The goal is a minimum direct gap of 1.05 eV, within 0.10 eV, among 14 crystals that contain titanium. The candidates are calculated one by one with MS2 in GPAW 26.7.0.

From previous calculations we already know the mean nearest-neighbour distance of each candidate. These values are listed here.

```
candidate,structure,mean nearest-neighbour distance (Å)
TiSiO4,F-43m,1.659
SrTiO3,cubic perovskite,2.120
TiSiO4,Cmmm,1.830
TiGaAu,half-Heusler,2.611
TiMnIrGe,F-43m,2.582
TiRhAs,half-Heusler,2.532
BaTiO3,Amm2,2.092
CaTiSO2,P4/mmm,2.204
TiO2,P3_221,1.817
TiGe,zinc blende,2.508
TiGeO4,P-4m2,1.858
TiPdGe,half-Heusler,2.553
BaTiO3,cubic perovskite,2.166
PbTiO3,cubic perovskite,2.130
```

For crystals that contain titanium, earlier results suggest that the mean nearest-neighbour distance and the minimum direct gap mostly move in opposite directions, so those with a larger mean nearest-neighbour distance tend to have a smaller minimum direct gap. This guides the choice.

1. A first calculation for TiSiO4 (Cmmm) gives a minimum direct gap of 1.50 eV.
2. Because the result is too high, we choose BaTiO3 (Amm2) next, whose mean nearest-neighbour distance of 2.092 Å is larger. Its value is 2.71 eV.
3. The result for BaTiO3 (Amm2) moved away from the target, against the rule of thumb, so the mean nearest-neighbour distance is clearly not all that counts. The search continues. Because the result is too high, we choose TiPdGe next, whose mean nearest-neighbour distance of 2.553 Å is larger. Its value is 1.59 eV.
4. The target lies below this value. The next crystal should have a larger mean nearest-neighbour distance, and TiGaAu, at 2.611 Å, is chosen. Its result is 1.00 eV.

This is the crystal we were looking for, so the search ends here, after four runs.